### Band gap of GeTe (R3m) against thickness of a film with (11-20) faces, aiming for a target value

This search looks for the thickness of a film with (11-20) faces giving GeTe (R3m) a band gap of 0.513 eV, with a tolerance of 0.004 eV. Each run is a PBEsol calculation in VASP 6.6.1. We can run at 6.2, 8.3, 10.4 and 12.5 Å and at no other settings.

Starting at 12.5 Å, the result is 0.540 eV.

Value too high on the first run, at the limit of the range. With only one side left to try, 8.3 Å is the obvious next step. It returns 0.512 eV.

This meets the target of 0.513 eV to within the tolerance, and the search ends.